The question is which of 11 crystals that contain titanium has a formation energy of -0.2421 eV/atom, within 0.0400 eV/atom. Candidates were calculated one after another with PET-OMat-S using UPET.

The following table gives the mean nearest-neighbour distance of the candidates, taken from earlier calculations.

```
candidate    structure  mean nearest-neighbour distance (Å)
Ti2PI            P-6m2                                2.600
HfTiB2          P4/mmm                                2.342
Ti2TaNbCo12     I4/mmm                                2.533
Ti6ZnNi           Pm-3                                2.534
TiWN2           P4/mmm                                2.148
TiNbWN3           Imm2                                2.122
ZrTi2Mo2N5        C2/m                                2.086
TiMnSb        P6_3/mmc                                2.695
TiCu2W          P4/mmm                                2.694
Li2ZrTi           Imma                                2.917
TiAlCoNi          P4mm                                2.528
```

For crystals that contain titanium, earlier results indicate that the formation energy is mostly higher where the mean nearest-neighbour distance is larger. This was taken into account when the candidates were chosen.

The calculation for Ti6ZnNi, taken first, gave -0.1449 eV/atom.

The target having been exceeded, TiAlCoNi was chosen for its smaller mean nearest-neighbour distance of 2.528 Å. Its calculation gave -0.5217 eV/atom.

Too low a result led to the choice of a crystal with a larger mean nearest-neighbour distance, namely Ti2TaNbCo12 (2.533 Å), which yielded -0.2317 eV/atom.

This crystal is thus the one that was looked for, and no further candidates were calculated.